**Which pressure gives ZrTiPb2O6 (P4/mmm) the wanted volume per atom**

Goal: find the pressure at which the volume per atom of ZrTiPb2O6 (P4/mmm) reaches 12.623 Å³, within 0.030 Å³. Calculations with PBEsol in GPAW are used to answer this. We can run at 0, 2.5, 5 and 7.5 GPa, with nothing in between.

At 0 GPa, the first calculation returns 13.144 Å³.

Current result is too high, and pressure lowers the volume per atom. That points to 2.5 GPa, which comes out at 12.965 Å³.

A straight line through the last two runs reaches the target near 7.3 GPa. The nearest available setting is 7.5 GPa, which gives 12.641 Å³.

This meets the tolerance. Search finished.